Finding the right biaxial strain in the (110) plane for a chosen band gap in PbTe (rock salt)

The question here is which biaxial strain in the (110) plane brings the band gap of PbTe (rock salt) to 0.779 eV, within 0.008 eV. We answer it with PBE calculations in FLEUR. Results can be obtained for -1.5, -1, -0.5 and 0 % and nothing in between.

The search opens at 0 %, with a result of 0.825 eV. The opening run sat at one end of the range of settings, and its value was too high. With only one direction left to explore, we move to -1 %, which produces 0.717 eV. A linear estimate from the last two runs points to about -0.43 %. The nearest setting we can use is -0.5 %, and it gives 0.774 eV. This is close enough to the target of 0.779 eV, and the search stops.